The task is to find the biaxial strain in the (001) plane that brings the density of Al2Mo (P4/mmm) to 4.32 g/cm³, within 0.01 g/cm³. Each run is a calculation with PBE in SIESTA 5.4.2. The allowed settings are -1.5, -0.75, 0, +0.75 and +1.5 %, and no others.

A first calculation at +0.75 % yields 4.24 g/cm³. The value so far is too low. We know that stretching a crystal usually lowers its density. This tells us which side to search. The next setting is -0.75 %, and it gives 4.34 g/cm³. The results at -0.75 % and +0.75 % bracket the target. The next run is at 0 %, between the two. This gives 4.29 g/cm³. Look at the neighbouring settings -0.75 % and 0 %. Their results bracket 4.32 g/cm³. Both miss the tolerance. The best available choice is -0.75 %, at 4.34 g/cm³. Interpolating linearly gives an estimate of about -0.45 %.

The table that follows repeats each run described above. The runs are given in the order in which they were made.

```json
[
  {"strain (%)": 0.75, "density (g/cm³)": 4.24},
  {"strain (%)": -0.75, "density (g/cm³)": 4.34},
  {"strain (%)": 0, "density (g/cm³)": 4.29}
]
```